I looked for the number of layers that brings the band gap of WMoSe3S (Pmn2_1) to 0.504 eV, within 0.050 eV, using PBE+D3(BJ) in VASP and trying one setting after another. The settings open to us are 1, 2, 3 and 4 layers, and no other values can be run.

The first setting was 3 layers, with a result of 0.792 eV. It was too high, and without a second point I had no idea which way to go, so I ran 1 layer as well, giving 1.532 eV. That step went the wrong way, so I tried 4 layers, on the other side, which gave 0.535 eV. Since this lies within the tolerance, the search was complete after three runs.